The question addressed here is which of 13 crystals of space group Cm has a minimum direct gap of 1.9 eV, within 0.1 eV. The minimum direct gap is calculated for one candidate at a time with PBE in CP2K 2026.2. The calculations rest on crystal structures obtained beforehand by relaxation with PBEsol. For all candidates, the mean atomic mass is available beforehand and appears in the table that follows.

```
candidate   mean atomic mass (u)
Zn2MoSiO7                  33.34
TaNbAl2O8                  37.98
Si3Sn2                     64.33
Hf3GeO8                    61.34
In7As3P4                   82.31
Y2ScInN4                   49.20
In6AsP5                    76.56
Al5As3P2                   42.16
ZnGe2SnN4                  48.17
AlGaIn2Se6                 80.02
ScAl4InN6                  29.31
Ge4TeSeS2                  70.15
AlGaInP3                   50.74
```

The choice of candidates rests on earlier findings for crystals of space group Cm, according to which their mean atomic masses and minimum direct gaps mostly vary in opposite directions.

The first candidate is Y2ScInN4, and its minimum direct gap comes out at 1.4 eV. Since the value falls short of the target, the search turns to a crystal with a lower mean atomic mass, namely TaNbAl2O8 (37.98 u). The result is 3.1 eV. According to a straight line through the two most recent results, the target corresponds to a mean atomic mass of about 45.90 u. The candidate closest to this value is ZnGe2SnN4, with 48.17 u, and it produces 0.8 eV. A straight line through the last two results places the target at a mean atomic mass of about 43.30 u. Among the remaining candidates, Al5As3P2 comes nearest, with 42.16 u, and gives 1.9 eV. This crystal thus satisfies the condition of the search, which ends here.